## Screening of crystals that contain boron for a target mean nearest-neighbour distance

We sought, among 14 crystals that contain boron, a crystal with a mean nearest-neighbour distance of 2.20 Å, within 0.03 Å. The mean nearest-neighbour distance was calculated for one candidate at a time with PBEsol in VASP.

The candidates and their known mean atomic mass are as follows.

| candidate | mean atomic mass (u) |
|---|---|
| Al2B3N5 (Imm2) | 15.64 |
| LuIr3B2 (P6/mmm) | 128.88 |
| Al3B2Sb3As2 (R3m) | 61.77 |
| MnBO3 (R-3c) | 22.75 |
| TaZn2BAs4 (I-4) | 77.78 |
| YB2C2 (P4/mbm) | 26.91 |
| GaInB2N4 (I-4) | 32.77 |
| BSbN2 (R3m) | 40.15 |
| BPO4 (I-4) | 17.63 |
| GaB3As2N2 (P3m1) | 35.00 |
| InB5N6 (P31m) | 21.08 |
| Al2GaBP4 (Pmm2) | 32.30 |
| TaMo2B6 (P6/mmm) | 48.63 |
| YCo3B2 (P6/mmm) | 47.89 |

Earlier results for crystals that contain boron show that those with a higher mean atomic mass mostly have a larger mean nearest-neighbour distance, and this trend was used to guide the choice of candidates.

Starting with LuIr3B2, the calculated mean nearest-neighbour distance is 2.35 Å. Since the result is too high, a candidate with a lower mean atomic mass was selected, namely TaZn2BAs4 (77.78 u), which gives 2.23 Å. Its value matches the target of 2.20 Å within the tolerance, so this is the crystal being looked for.